This entry records a search among 13 crystals of space group I-42d for a band gap of 5.730 eV, within 0.100 eV. I run PBE in ABINIT 10.8.3 for one candidate at a time.

I already have the mean atomic mass for all candidates, as follows.

```
candidate	mean atomic mass (u)
ZnBeO2	26.60
SiO2	20.03
AlAgSe2	73.20
Zn2SiO4	31.83
SnS2	60.94
ZnGeP2	49.99
AlAgS2	49.74
AlAgTe2	97.51
CuInS2	60.62
MgSiN2	20.10
GaInN2	53.14
AgGaS2	60.43
GaAlN2	31.18
```

In earlier results for crystals of space group I-42d, the mean atomic mass and the band gap mostly move in opposite directions, with a higher mean atomic mass usually meaning a smaller band gap. This guides my choice.

I start with CuInS2, which gives 0.000 eV. The value falls short, so the next candidate is SiO2, with the lower mean atomic mass of 20.03 u. I get 5.745 eV. This is the crystal I was looking for.